Among 9 crystals of space group Immm that contain oxygen, the search looks for a maximum zone-centre phonon frequency without LO shift of 957.1 cm⁻¹, within 20.0 cm⁻¹. Each candidate receives its own calculation with MACE-MPA-0 in MACE. Earlier calculations give the volume per atom of each candidate, as the following table lists.

| candidate | volume per atom (Å³) |
|---|---|
| K2ZnO2 | 18.20 |
| Ti2MoSnO8 | 11.63 |
| Sc2TaN3O | 12.79 |
| FePb2O3 | 16.25 |
| TaAl2N3O | 12.35 |
| K2TiO3 | 13.98 |
| La3Ge2N3O4 | 13.06 |
| Hf2TiO6 | 10.41 |
| Sr3Ni2O5 | 14.50 |

For crystals of space group Immm that contain oxygen, earlier results link a larger volume per atom to a lower maximum zone-centre phonon frequency without LO shift in most cases. The choice of the next candidate follows this trend. K2ZnO2 comes first and gives 460.2 cm⁻¹. That is too low, so the next candidate has a smaller volume per atom: TaAl2N3O, with a volume per atom of 12.35 Å³. It gives 955.4 cm⁻¹. This crystal meets the target of 957.1 cm⁻¹, so no further candidate follows.